Goal: a mean nearest-neighbour distance of 2.5858 Å ± 0.0020 Å for CaCuP (P6_3/mmc), by varying the biaxial strain in the (0001) plane. Calculations: SevenNet-0, SevenNet. Runs are possible only at -1, -0.5, 0, +0.5 and +1 %.

First, at 0 %, the result is 2.5688 Å.
So far the value is too low, and stretching a crystal usually moves its atoms apart. This points to +1 %, giving 2.5863 Å.
The result is close enough to 2.5858 Å, so the search is complete after two runs.